The aim here is to find the strain along [110] under uniaxial stress at which BN (zinc blende) attains a uniaxial stress of −24.26 GPa, to within 2.00 GPa. The uniaxial stress is computed with PBEsol in VASP. Calculations are available only at the following settings: -2.4, -1.2, +1.2 and +2.4 %.

We begin at +1.2 %, where the calculation yields 10.45 GPa. The current value is too high, and the physics offers a clear guide here: more stretching needs more tensile stress. Following this, the search turns to −2.4 %, where the value is −23.33 GPa. The value falls within the tolerance, and the search stops here, having used two runs.